### Strain along [11-20] under uniaxial stress needed for a target density in TaS2 (R-3m)

The question is which strain along [11-20] under uniaxial stress brings the density of TaS2 (R-3m) to 6.978 g/cm³, within 0.009 g/cm³. It is answered with r2SCAN+D3(BJ) in VASP 6.6.1. Values are available at -3, -2, -1 and 0 %. Other settings have no entries.

The search begins at 0 %, with a result of 6.878 g/cm³. Because stretching a crystal usually lowers its density, a value that is too low calls for a move to -2 %. The run with -2 % gives 6.962 g/cm³. The direction is right, but the step was too small. A run at -3 % gives 7.006 g/cm³. The search ends without a match. The target, 6.978 g/cm³, falls between the results for -3 % and -2 %. These are neighbouring settings, but neither is close enough. -2 % comes closest, at 6.962 g/cm³. Linear interpolation puts the target near -2.4 %.